The target is a uniaxial stress of -10.19 GPa (within 1.00 GPa) for ZrO2 (Pca2_1). Calculations with rigid-ion Morse in LAMMPS 22 Jul 2025 locate the required strain along [100] under uniaxial stress. Within this study, simulations are restricted to -2.4, -1.2, +1.2 and +2.4 %.

At +1.2 %, the initial calculation yields 4.91 GPa.

At this stage the result is too high. It is known that more stretching needs more tensile stress. The search therefore moves to -2.4 %, which yields -10.40 GPa.

This lies within the tolerance of the target, so the search ends after two runs.